Calculations with PBEsol, run in VASP, are used here to find the pressure that brings the lattice parameter b of K2WO4 (C2/m) to 5.784 Å within 0.030 Å. The search is confined to 0, 3, 6 and 12 GPa, as these are the only settings at which runs can be made.

A first calculation is made at 3 GPa. It returns 5.873 Å. The result so far is too high, and physics points the way: pressure usually shortens the lattice parameters. Moving accordingly to 6 GPa gives 5.703 Å. The search ends without a match. The settings 3 GPa and 6 GPa are neighbours, and the target of 5.784 Å lies between their results, yet neither comes within the tolerance. The closer of the two is 6 GPa, with 5.703 Å, and a straight line between the two results reaches the target at about 4.6 GPa.